Among 12 crystals of the CsCl type that contain carbon, one with a lattice parameter a of 2.680 Å within 0.030 Å is sought. PBE calculations in VASP, one candidate at a time. Mean atomic mass, already known, for each candidate:

```
candidate  mean atomic mass (u)
CO                           14
ZnC                          39
SiC                          20
WC                           98
PtC                         104
BiC                         110
HfC                          95
AlC                          19
CaC                          26
BC                           11
CeC                          76
ZrC                          52
```

Earlier results for crystals of the CsCl type that contain carbon show that a higher mean atomic mass mostly goes with a larger lattice parameter a. This guides the choice of candidates. The first candidate, CeC, gives 3.104 Å. The value is above the target, so the next candidate has a lower mean atomic mass. This is CO (14 u), which gives 2.496 Å. Linear estimate: mean atomic mass of about 33 u. Closest remaining candidate ZnC (39 u) gives 2.763 Å. Linear estimate for mean atomic mass: about 31 u. Next CaC, the nearest remaining at 26 u: 3.125 Å. For CaC the value went the wrong way, so mean atomic mass is not the only factor. Continuing. With the result too high, a candidate with a lower mean atomic mass is selected, namely AlC at 19 u. It yields 2.690 Å. Match found after five runs: this crystal meets 2.680 Å within tolerance.